Setting pressure so that Hf3TiB4 (Cmmm) has the wanted lattice parameter c

Search over pressure for Hf3TiB4 (Cmmm): the lattice parameter c should come to 3.331 Å within 0.003 Å. Calculations: PBEsol, VASP 6.6.1. Runs are limited to 0, 3, 6, 9 and 12 GPa.

Starting at 0 GPa, the result is 3.346 Å. So far the result is too high. Because pressure usually shortens the lattice parameters, the search moves to 6 GPa. The result there is 3.312 Å. Drawing a straight line through the last two results gives about 2.6 GPa. 3 GPa is the nearest setting and yields 3.329 Å. That is near enough to 3.331 Å, so the search ends after three runs.